Goal: find the strain along [0001] under uniaxial stress that gives LaYO3 (P3m1) a volume per atom of 14.529 Å³, to within 0.009 Å³. Each run is a PET-OMAD-S+D3(BJ) calculation in UPET 0.3.1. We can only run the calculations at -0.75, 0, +0.75 and +1.5 %.

At 0 %, the first run gives 14.511 Å³.
Because stretching a crystal usually gives it more volume, a result that is too low calls for a move toward +1.5 %. That run gives 14.578 Å³.
A straight line through the last two runs reaches the target near +0.40 %. The closest available setting is +0.75 %, which gives 14.554 Å³.
We found no setting within the tolerance. The target of 14.529 Å³ lies between the values for 0 % and +0.75 %. Of these, 0 % is closer, at 14.511 Å³. Interpolating between the two gives roughly +0.31 %.